We look for the pressure that brings the minimum optical phonon frequency of Co4Si3Ge (R3) to 190 cm⁻¹, within 1 cm⁻¹, using LDA calculations in VASP. We can compute the crystal only at 0, 4, 8 and 16 GPa.

At 0 GPa, the calculation returns 187 cm⁻¹. No setting lies past the first one, and that first run gives a value that is too low. The search therefore turns to the remaining side and tries 4 GPa, which produces 191 cm⁻¹. That meets the target of 190 cm⁻¹ within the tolerance, so no further runs are needed.